# Searching point defects in crystals that contain tungsten for a given maximum gap near the Fermi level

Among 9 point defects in crystals that contain tungsten I want to find one with a maximum gap near the Fermi level of 1.17 eV, within 0.10 eV. The maximum gap near the Fermi level is computed with PBEsol in Quantum ESPRESSO 7.5 for one candidate after another.

From earlier calculations I already know the change in volume per atom of each candidate:

| candidate | crystal structure | defect | change in volume (%) |
|---|---|---|---|
| CaWO4 | I4_1/a | Nb-doped, cell of 24 atoms | -0.48 |
| Li2ZrWO6 | R3 | Mo-doped, cell of 40 atoms | -0.10 |
| HfWO5 | Cc | Ta-doped, cell of 28 atoms | 0.22 |
| WSnO5 | C2 | In-doped, cell of 28 atoms | 1.31 |
| WMoO6 | Cmcm | Ta-doped, cell of 32 atoms | 0.72 |
| SrWO4 | I4_1/a | Nb-doped, cell of 24 atoms | -0.31 |
| WPb2O5 | C2/m | 12.5% Sb | -1.94 |
| W3MoO12 | Amm2 | F-doped, cell of 32 atoms | -0.30 |
| ZnWO4 | F-43m | 25% V | -1.92 |

For point defects in crystals that contain tungsten, I know from earlier results that the maximum gap near the Fermi level mostly falls as the change in volume per atom rises. Where I need a smaller maximum gap near the Fermi level, I pick a candidate whose change in volume per atom is larger. For ZnWO4 with 25% V, the first candidate, I find 3.95 eV. That is too high, so I turn to a crystal with a larger change in volume per atom: Ta-doped WMoO6, at 0.72 %. It gives 0.55 eV. From a linear estimate based on the last two results, the target should lie near a change in volume per atom of 0.24 %. The closest remaining candidate is Ta-doped HfWO5 (0.22 %). It gives 2.38 eV. This is where the search ends without a match. The rule and the results both point to a change in volume per atom between 0.22 % and 0.72 %, and no untried candidate has one there. The nearest result belongs to Ta-doped WMoO6, at 0.55 eV.